**Searching crystals that contain magnesium for a target band gap**

This search covers 13 crystals that contain magnesium. The goal is a band gap of 3.61 eV within 0.20 eV, and we calculate candidates one at a time using r2SCAN in VASP 6.6.1. Below is the mean atomic mass for all candidates, known before the search starts.

```
candidate	structure	mean atomic mass (u)
MgO	Pm	20.2
MgO	P6_3/mmc	20.2
MgZnTe2	R3m	86.2
MgTl	CsCl type	114.3
MgAu3	Cu3Au type	153.8
Mg3MoN4	Pmn2_1	28.1
Cs4Mg3P4O16	P1	36.5
MgW	Cmmm	104.1
Mg3BiSb	P3m1	80.7
RbMgSbO3	Cm	46.6
KMgI3	cubic perovskite	88.8
MgSe	CsCl type	51.6
K3Mg4SiF12	P1	23.5
```

In earlier results for crystals that contain magnesium, the ones whose mean atomic mass is higher mostly have a band gap that is smaller, so the mean atomic mass is a useful guide here.

We start with MgZnTe2, which gives a band gap of 1.86 eV. Below the target. RbMgSbO3 has a lower mean atomic mass, 46.6 u, and gives 3.58 eV. This crystal meets the requirement, which finishes the search after two runs.